We have 9 films with (010) faces to choose from. We want one with an ionisation energy of 5.832 eV, give or take 0.040 eV. Each candidate is calculated in turn with r2SCAN in the unnamed code. We did not relax the structures with the same method. That step was done with PBE.

We already know the band gap of each candidate from earlier calculations:

```
candidate	crystal structure	film	band gap (eV)
Mg2ZnCdO4(010)	Cm	5.1 Å	2.20
Ga3InN4(010)	Cm	5.0 Å	1.09
GaIn3N4(010)	Cm	8.7 Å	0.73
In5As2P3(010)	Cm	8.6 Å	1.34
SiGe(010)	Amm2	9.9 Å, H-capped	1.24
Nb2Se3(010)	P2_1/m	3.4 Å	0.17
Na3ScCl6(010)	P2_1/c	7.2 Å	4.10
Cd2HgTe2Se(010)	Imm2	6.9 Å	1.36
GeSn(010)	P2_1/m	4.4 Å, H-capped	1.68
```

Earlier results for films with (010) faces link the two properties: a larger band gap mostly comes with a higher ionisation energy. This holds for films with (010) faces, and we use it to guide the choice.

We begin with In5As2P3(010) and get 5.338 eV.

The result is too low. We move to a larger band gap and take Mg2ZnCdO4(010) (2.20 eV). It gives 5.817 eV.

The search is over after two runs: this crystal is the one we were looking for.